Search among films that contain silicon for a given work function

The question is which of 11 films that contain silicon reaches a work function of 5.2 eV, with a tolerance of 0.1 eV. Candidates are calculated individually with PBEsol in VASP 6.6.1. Earlier calculations provide the mean nearest-neighbour distance of all candidates. They are collected in the table below.

| candidate | crystal structure | film | mean nearest-neighbour distance (Å) |
|---|---|---|---|
| Pa3Si2C4(001) | – | 9 Å, Si at the surface | 1.92 |
| BaPtSi3(100) | I4mm | 6.6 Å | 2.60 |
| CoNiPt2Si2(11-20) | R3m | 3.8 Å | 2.26 |
| HfTiSi4(110) | F222 | 6.3 Å | 2.49 |
| HfNi2Si(001) | Pmma | 12.1 Å | 2.40 |
| NiSi2P3(100) | Imm2 | 3.5 Å | 2.22 |
| TiSi2(100) | Cmcm | 7.0 Å | 2.47 |
| IrSi2(111) | – | 10 Å, Si at the surface | 2.43 |
| Ni2Si(100) | Pnma | 4.9 Å | 2.28 |
| WSi2(001) | – | 12 Å, Si at the surface | 2.54 |
| NbSiAs(100) | P4/nmm | 10.4 Å | 2.56 |

The candidates are films that contain silicon. For such films that contain silicon, earlier results link a larger mean nearest-neighbour distance with a smaller work function in most cases. The choice relies on this link.

The first candidate is TiSi2(100), with a work function of 4.3 eV. The value falls short of the target, so the search moves to a smaller mean nearest-neighbour distance. NiSi2P3(100), at 2.22 Å, gives 5.2 eV. NiSi2P3(100) meets the target with 5.2 eV, after two runs in total.